A target formation energy of -0.5683 eV/atom for In4As3P (Amm2), within 0.0200 eV/atom, is approached by varying the share of In replaced by Al, with each run computed using PW91 in GPAW. Runs could be performed at 0, 25, 50, 75 and 100 % only.

An initial run at 75 % yields -0.4731 eV/atom. The result is too high. Since a single run does not indicate which direction to take, a further calculation at 100 % is made, yielding -0.5605 eV/atom. The tolerance is therefore satisfied, and the search was completed after two runs.